Control of the strain normal to the plane of WMo (Cmme) through the biaxial strain in the (001) plane

At what biaxial strain in the (001) plane does the strain normal to the plane of WMo (Cmme) come to -1.4 %, within 0.1 %? Calculations with PBEsol in Quantum ESPRESSO provide the answer. I could run the calculations only at the following settings: -1.5, -0.75, +0.75 and +1.5 %.

A first run at -1.5 % resulted in 1.3 %.

It is known that a crystal that is stretched in a plane usually gets thinner across it. Because the current value was too high, this pointed to +0.75 % as the next setting, and the run there gave -0.7 %.

A linear estimate from the last two results puts the target near +1.54 %. I used the closest available setting, +1.5 %, which gave -1.4 %.

Since this value lies within the tolerance, no further runs were needed, and the search took three runs in total.